# A crystal with a chosen Fermi velocity among crystals that contain manganese

I looked for a crystal with a Fermi velocity of 3.3 ×10⁵ m/s, within 0.1 ×10⁵ m/s, among 10 crystals that contain manganese, working through them one at a time with RPBE in SIESTA. Before these calculations, the structures were relaxed with PBEsol.

For every candidate the mean atomic mass was already available, as the table below shows.

| candidate | structure | mean atomic mass (u) |
|---|---|---|
| MnSnBiN | P3m1 | 99.16 |
| MnS | NiAs type | 43.50 |
| MnFePdSi | F-43m | 61.32 |
| MnAlFeCo | F-43m | 49.17 |
| MnNi2Sn | Heusler | 72.76 |
| MnSnAsN | P3m1 | 65.64 |
| MnAlFeAu | F-43m | 83.68 |
| MnSnPN | P3m1 | 54.66 |
| MnInNi2 | Heusler | 71.79 |
| MnFe2Si | Heusler | 48.68 |

Earlier results for crystals that contain manganese show that those with a higher mean atomic mass mostly have a higher Fermi velocity, and I used this to guide the choice. My first choice was MnInNi2, and its Fermi velocity turned out to be 4.7 ×10⁵ m/s. Since the result was above the target, I moved to MnSnPN, with a lower mean atomic mass of 54.66 u, and got 3.1 ×10⁵ m/s. A straight line through the last two results puts the target at a mean atomic mass of about 56.80 u. Of the crystals left, MnFePdSi comes nearest, at 61.32 u, and it gave 4.6 ×10⁵ m/s. After three runs, the search has come up empty. Going by the results so far and the rule we used to pick candidates, the crystal we want should have a mean atomic mass between 54.66 u and 61.32 u, but none of the untried candidates falls in that range. The closest we got was MnSnPN's, at 3.1 ×10⁵ m/s.